### TiSiC2 (P3m1): finding the biaxial strain in the (0001) plane that gives the wanted mean nearest-neighbour distance

For TiSiC2 (P3m1), which biaxial strain in the (0001) plane gives a mean nearest-neighbour distance of 1.938 Å? A result within 0.001 Å counts. We find out with PET-OMAD-S+D3(BJ) in UPET 0.3.1. Only a fixed set of settings can be run: 0, +1.2, +2.4 and +3.6 %.

The first try is at 0 %, and it gives 1.920 Å. The last value was too low. Since stretching a crystal usually moves its atoms apart, the right move is toward +1.2 %. The result there is 1.927 Å.

The linear estimate from the last two runs is about +3.1 %. The nearest setting is +3.6 %. There we get 1.938 Å. That is within the tolerance, so the search stops here.